The question is which of 11 crystals of space group Cmmm has a maximum zone-centre phonon frequency without LO shift of 831.06 cm⁻¹, within 20.00 cm⁻¹. The maximum zone-centre phonon frequency without LO shift is calculated with MACE-MPA-0 in MACE, one candidate at a time. Earlier calculations give the mean nearest-neighbour distance of each candidate, as listed in the table below.

| candidate | mean nearest-neighbour distance (Å) |
|---|---|
| Fe2CoNi9 | 2.4962 |
| BaEuAl8 | 2.8046 |
| Ba2SrTi2SnO9 | 2.1611 |
| VGaO4 | 1.9095 |
| TaNiO4 | 1.9841 |
| AgRu3 | 2.7189 |
| TaCrS2O2 | 2.1570 |
| FeIr2Sn3 | 2.7014 |
| Mg5ZnSe6 | 2.7329 |
| NaSrSn2O6 | 2.1731 |
| TiSiGe2O8 | 1.8543 |

Among crystals of space group Cmmm, a larger mean nearest-neighbour distance has mostly come with a lower maximum zone-centre phonon frequency without LO shift in earlier results, which guides the selection. Starting with VGaO4, the result is 735.91 cm⁻¹. The result is too low, which points to a smaller mean nearest-neighbour distance. The next candidate is therefore TiSiGe2O8, with a mean nearest-neighbour distance of 1.8543 Å, and it gives 833.65 cm⁻¹. The crystal sought is thus found, its value meeting the target of 831.06 cm⁻¹ within the tolerance.